At what share of Y replaced by Al does Y3Sc4N7 (C2/m) arrive at a density of 4.155 g/cm³, give or take 0.040 g/cm³? The search below answers this with PBE calculations in VASP. Because runs can only be performed at 0, 33.3, 66.7 and 100 %, the question comes down to choosing among these settings.

A first calculation at 0 % yields 5.000 g/cm³.
The search began at the edge of the range, where the result turned out too high. That narrowed the options to settings on one side only, and the following run, with 33.3 %, gives 4.725 g/cm³.
Heading the right way but not yet far enough, the search pushes on to 100 %, where the result is 4.143 g/cm³.
This is within the tolerance of the target value, so no further runs are needed.
An interpolation between the runs puts the point of exactly 4.155 g/cm³ at roughly 98.6 %.